For NaLi2TiCuSe4 (P-42m), what biaxial strain in the (001) plane gives a mean nearest-neighbour distance of 2.497 Å within 0.001 Å? Calculations with PBE, done in VASP, will tell us. The available settings are -3, -2, -1 and 0 %. Any answer therefore has to be one of these values.

A first run at 0 % returns 2.512 Å. The result so far is too high. Since stretching a crystal usually moves its atoms apart, the next setting should lie on the side that corrects this, so we ran −1 %, which gave 2.504 Å.

A linear estimate from the last two runs puts the target at roughly −1.9 %. The nearest setting available is −2 %, and the run there yields 2.496 Å. This meets the target within the tolerance, and the search stops here. All together, three runs were made.